I look for a band gap of 2.642 eV, within 0.200 eV, among 11 crystals that contain aluminium. Each candidate is calculated separately with r2SCAN+D4 in the unnamed code.

From previous calculations, the candidates have the following volumes per atom:

| candidate | structure | volume per atom (Å³) |
|---|---|---|
| Al2Ga3As4P | R3m | 22.1 |
| AlAs | zinc blende | 22.7 |
| NaAlO2 | R-3m | 9.3 |
| Al2Se2S | Imm2 | 23.9 |
| InAlN2 | R-3m | 10.3 |
| Al6SbAs3P2 | Cm | 22.8 |
| GaAlAs2 | R3m | 22.6 |
| AlCl3 | C2/m | 22.4 |
| Zn2AlAgS3O | Cm | 17.8 |
| MgAl2O4 | Imma | 9.2 |
| AlIn2AsP2 | P3m1 | 24.5 |

For crystals that contain aluminium, I know from earlier results that the band gap is mostly smaller when the volume per atom is larger. I pick candidates accordingly. First candidate: Al6SbAs3P2. Result: 1.795 eV. Below target. The next choice is Al2Ga3As4P, with a smaller volume per atom of 22.1 Å³, giving 1.448 eV. The rule of thumb fails for Al2Ga3As4P: its result moved away from the target. The volume per atom alone is not enough. I continue. We need a higher value, so we choose Zn2AlAgS3O, with a smaller volume per atom of 17.8 Å³. Its result is 1.619 eV. Too low a result was obtained, and the next candidate, InAlN2, was picked for its smaller volume per atom of 10.3 Å³. Its result is 2.566 eV. This crystal meets the target. Done after four runs.